**Search for a target density among crystals that contain lanthanum**

Among 8 crystals that contain lanthanum, a crystal is sought whose density equals 10.274 g/cm³, within 0.100 g/cm³. Each candidate is calculated in turn with r2SCAN in the unnamed plane-wave code.

Listed below is the mean atomic mass of each candidate, known before the search.

| candidate | structure | mean atomic mass (u) |
|---|---|---|
| LaGe2 | I4_1/amd | 95 |
| La2BC3 | Amm2 | 54 |
| LaPd3 | Cu3Au type | 115 |
| Ba2LaRuO6 | P-1 | 61 |
| LaMnBiO | P4/nmm | 105 |
| La4CdS6O | P6_3mc | 73 |
| La5YO9 | Cm | 62 |
| LiLaNb2O7 | I-4m2 | 40 |

Among crystals that contain lanthanum, a higher mean atomic mass has mostly gone with a higher density in earlier results. The choice of candidate follows this.

The first candidate is Ba2LaRuO6, with a calculated density of 6.464 g/cm³.

Because the last result is too low, LaPd3 is chosen next for its higher mean atomic mass, 115 u. It yields 10.261 g/cm³.

In total two runs were needed to find the crystal that was looked for.